Searching films with (11-20) faces for a given electron affinity

The task is to find, among 11 films with (11-20) faces, a crystal whose electron affinity is 3.6 eV to within 0.1 eV. I run AM05 calculations in SIESTA 5.4.2 for one candidate after another. From earlier calculations I already know the band gap of each candidate:

```
candidate            crystal structure                    film  band gap (eV)
ZnCd2SeS2(11-20)                  P3m1                   6.2 Å            2.0
TiHgN2(11-20)                     P3m1                   6.9 Å            1.6
KYS2(11-20)                       R-3m                   4.0 Å            3.2
AlP(11-20)                    wurtzite                   7.7 Å            1.8
SbAs(11-20)                        R3m                  10.1 Å            0.2
ZnTe(11-20)                   wurtzite                   6.4 Å            2.3
AlN(11-20)                    wurtzite                   4.7 Å            2.2
GaIn2Sb3(11-20)                   P3m1                   4.5 Å            1.2
RbLaO2(11-20)                     R-3m                   5.6 Å            2.0
Cd3Hg3Te2Se4(11-20)                  –  7 Å, Se at the surface            1.0
NaBiSeS(11-20)                     R3m                   8.2 Å            1.7
```

Earlier results for films with (11-20) faces show that those with a larger band gap mostly have a smaller electron affinity. I use this to guide my choice.

1. For Cd3Hg3Te2Se4(11-20), the first crystal I calculate, the result is 4.5 eV.
2. To bring the value down, I go to a crystal with a larger band gap: TiHgN2(11-20) (1.6 eV). It gives 2.5 eV.
3. Fitting a straight line through the two latest results, I estimate a band gap of about 1.3 eV. No remaining crystal is closer than GaIn2Sb3(11-20), with 1.2 eV, which gives 3.5 eV.

This candidate is the one I wanted, found after three runs.